Tuning the volume per atom of Nb (bcc) by pressure

At which pressure does Nb (bcc) have a volume per atom of 16.7 Å³? Tolerance 0.1 Å³. Runs use PBEsol in VASP. We can compute at 0, 5, 10 and 15 GPa and at no other settings.

Started at 5 GPa. Result: 17.1 Å³. Value too high at this point. Pressure lowers the volume per atom, so we try 15 GPa next. The run gives 16.3 Å³. From a straight line through the last two results: about 10.0 GPa. Nearest setting, 10 GPa, gives 16.7 Å³. That is within the tolerance. We stop here.

Here are the runs in the order they were done.

```
pressure (GPa)  volume per atom (Å³)
5                               17.1
15                              16.3
10                              16.7
```